The aim is to find the share of Se replaced by S at which ZnSe (zinc blende) has a lattice parameter a of 5.427 Å (within 0.010 Å), using PBEsol calculations carried out with VASP. Only the settings 0, 25, 50, 75 and 100 % were accessible in the calculations.

The search begins at 50 %, where the result is 5.499 Å. Because the value is too high and one point alone gives no direction, the next run is placed at 0 %. It yields 5.638 Å.

The linear estimate based on the last two runs is about 76 %. Running at the nearest available setting, 75 %, yields 5.429 Å. With this value inside the tolerance, the search is complete.